**Adjusting biaxial strain in the (001) plane to reach a set strain normal to the plane for AlBN2 (Cm)**

Objective: a strain normal to the plane of −0.28 % ± 0.03 % for AlBN2 (Cm), reached by adjusting the biaxial strain in the (001) plane. Method: PET-OMat-S, run in UPET. The search is confined to -1, -0.5, +0.5 and +1 %, since runs are possible at these settings only.

At +0.5 %, the first calculation yields −0.14 %. Status: the value is too high. It is known that a crystal that is stretched in a plane usually gets thinner across it. Setting +1 % lies on the side this indicates, and its result is −0.29 %. That meets the target of −0.28 % within the set tolerance, so no further runs are needed. Exactly −0.28 % would correspond to about +0.967 %, by interpolation between runs.